For Pb5Te4S (I4/mmm), the biaxial strain in the (001) plane giving a band gap of 0.485 eV within 0.010 eV is searched for, using AM05 as implemented in SIESTA 5.4.2. The settings considered here are restricted to -1, 0, +1 and +2 %.

At 0 %, a value of 0.455 eV is obtained. This value is too low, and a single run does not show in which direction to proceed, so a second run is made at +2 %. It gives 0.570 eV. With the target lying between the values at 0 % and +2 %, the next calculation is performed at +1 % and results in 0.517 eV. The results for 0 % and +1 % lie on either side of 0.485 eV, and no other settings are available between them. Since both miss the tolerance, the search is concluded without success. The closer result, 0.455 eV, belongs to 0 %, and a linear estimate places the target near +0.5 %.